# Locating a target mean nearest-neighbour distance for MnNiP (P-62m) by varying the biaxial strain in the (0001) plane

To find the biaxial strain in the (0001) plane that brings the mean nearest-neighbour distance of MnNiP (P-62m) to 2.259 Å within 0.003 Å, a series of LDA calculations was run in VASP. Calculations are, however, available only at -1.5, 0, +1.5 and +3 %, so the answer must be drawn from these settings alone.

We begin at 0 %, which gives 2.213 Å.

+3 % is the setting taken next. The reasoning is straightforward: the value is at present too low, and stretching a crystal usually moves its atoms apart. At +3 % the calculation gives 2.257 Å.

This falls within the tolerance, and the search concludes after two runs.